The search is for one of 9 crystals of space group P6/mmm with a volume per atom of 20.02 Å³, give or take 0.80 Å³. Each candidate is calculated in turn with SCAN in GPAW 26.7.0.

Each candidate's mean atomic mass is known in advance, as the table shows:

| candidate | mean atomic mass (u) |
|---|---|
| HfB2 | 67 |
| SrAu5 | 179 |
| SrSn2 | 108 |
| KAu5 | 171 |
| NaAu5 | 168 |
| RbAu5 | 178 |
| ZrB2 | 38 |
| SrIn2 | 106 |
| VB2 | 24 |

Past results for crystals of space group P6/mmm point the way, since a higher mean atomic mass in these crystals has mostly come with a larger volume per atom.

First up is KAu5, and its volume per atom is 21.17 Å³.

The value lies above the target. A crystal with a lower mean atomic mass should help, so NaAu5 (168 u) is next, giving 20.31 Å³.

With this result, the search is over: this is the crystal we wanted, found after two runs.